Setting the mean nearest-neighbour distance of BAs (zinc blende) by adjusting the biaxial strain in the (001) plane

Using PBE+D3 in VASP, we look for the biaxial strain in the (001) plane that brings the mean nearest-neighbour distance of BAs (zinc blende) to 2.0976 Å, within 0.0010 Å. Only the settings 0, +0.75, +1.5 and +2.25 % are available for runs.

A first calculation at 0 % yields 2.0740 Å. The current value is too low. It is known that stretching a crystal usually moves its atoms apart, so +0.75 % is the sensible next step. The run at +0.75 % gives 2.0818 Å. A linear estimate from the last two runs gives about +2.27 %. The nearest setting we can use is +2.25 %, and it yields 2.0976 Å. That is within the tolerance, and the search is complete.